**Matching a target density within crystals of the CsCl type**

I search 11 crystals of the CsCl type for a density of 6.2 g/cm³ ± 0.4 g/cm³, calculating one candidate after another with optB86b-vdW in VASP 6.6.1. For guidance, here is the mean atomic mass of each candidate, known beforehand.

| candidate | mean atomic mass (u) |
|---|---|
| KBr | 59.5 |
| LiPt | 101.0 |
| CsBr | 106.4 |
| ScCd | 78.7 |
| LiZn | 36.2 |
| MnPt | 125.0 |
| LiPd | 56.7 |
| TaMo | 138.4 |
| AlNi | 42.8 |
| MnZn | 60.2 |
| MnMo | 75.4 |

Earlier results for crystals of the CsCl type show that those with a higher mean atomic mass mostly have a higher density. I use this to guide the choice.

My first run is for TaMo. The density is 13.9 g/cm³. Too high. I pick MnMo, with a lower mean atomic mass of 75.4 u, and get 9.6 g/cm³. The result is above the target. Next is LiPd, whose mean atomic mass is lower at 56.7 u. It gives 7.2 g/cm³. Drawing a straight line through the last two points, I expect the target at a mean atomic mass of roughly 48.9 u. I pick AlNi (42.8 u) and get 6.0 g/cm³. At 6.0 g/cm³, AlNi meets the target of 6.2 g/cm³, after four runs.